Lattice parameter c of Al2Co (Cmmm) and the pressure required for a given value

The lattice parameter c of Al2Co (Cmmm) is to be brought to 2.89 Å, within 0.01 Å, by adjusting the pressure. Each run is a PBE calculation in SIESTA 5.4.2. The settings open to calculation are restricted to 0, 5, 10 and 15 GPa.

The search begins at 10 GPa, which gives 2.92 Å. It is known that pressure usually shortens the lattice parameters. With the current value too high, the appropriate next setting is therefore 15 GPa, giving 2.89 Å. The result meets the target within the tolerance, and the search stops here, after two runs.